What pressure gives InTlSeS (P4/mmm) the wanted density

I want the pressure at which InTlSeS (P4/mmm) has a density of 7.51 g/cm³, to within 0.01 g/cm³. The runs are PBEsol calculations in SIESTA. I can only run the calculations at 0, 0.5, 1 and 2 GPa.

Run 1, at 0 GPa, gives 7.27 g/cm³. The last result is too low, and pressure raises the density. I therefore chose 0.5 GPa as the next setting. Result: 7.34 g/cm³. A straight line through the last two runs reaches the target at about 1.71 GPa. The nearest available setting is 2 GPa, which gives 7.52 g/cm³. That is within the tolerance, so I stop here after three runs.